Which of the crystals of two elements has the wanted density

We have 13 crystals of two elements. We want one whose density is 5.863 g/cm³, give or take 0.200 g/cm³. Candidates are calculated one by one with r2SCAN in VASP 6.6.1. We start from the mean atomic mass, which is known for all candidates:

| candidate | structure | mean atomic mass (u) |
|---|---|---|
| Ga2O3 | C2/m | 37 |
| AlN | P6_3/mmc | 20 |
| SiO2 | I4_1/amd | 20 |
| CuSb | zinc blende | 93 |
| SiC | Cm | 20 |
| PtS2 | rutile | 86 |
| CaCl2 | fluorite | 37 |
| HgS3 | P4/mmm | 74 |
| AgAu | WC type | 152 |
| ZnS | R3m | 49 |
| MoTe2 | P6_3/mmc | 117 |
| NiGe | R-3m | 66 |
| B5H9 | I4mm | 5 |

Earlier results for crystals of two elements show a pattern. Those with a higher mean atomic mass mostly have a higher density. This guides our choice. HgS3 comes first. Its density is 6.681 g/cm³. A lower mean atomic mass should bring the value down. So we try NiGe, at 66 u. The result is 8.429 g/cm³. NiGe does not follow the rule of thumb. Its result is further from the target. Other things besides the mean atomic mass matter, so we press on. A lower mean atomic mass should bring the value down. So we try Ga2O3, at 37 u. The result is 5.884 g/cm³. That is the crystal we wanted. It took three runs.